## Target maximum zone-centre phonon frequency without LO shift of SiO2 (P3_221): scan over biaxial strain in the (0001) plane

The question was at which biaxial strain in the (0001) plane the maximum zone-centre phonon frequency without LO shift of SiO2 (P3_221) would come to 1137.7 cm⁻¹, with a tolerance of 0.7 cm⁻¹. Calculations with PBE in VASP 6.6.1 were used to answer it. Runs were limited to -2.4, -1.2, 0, +1.2 and +2.4 %, and the answer was sought among these settings only.

The search began with a run at +1.2 % and a result of 1139.9 cm⁻¹. The value was above the target. Since a single run gave no direction, we tried -1.2 % next, which gave 1133.8 cm⁻¹. The last two runs, joined by a straight line, pointed to about +0.3 %. The next run was therefore made at 0 %, the nearest available setting, and gave 1137.6 cm⁻¹. The value fell within the tolerance around the target of 1137.7 cm⁻¹, which ended the search.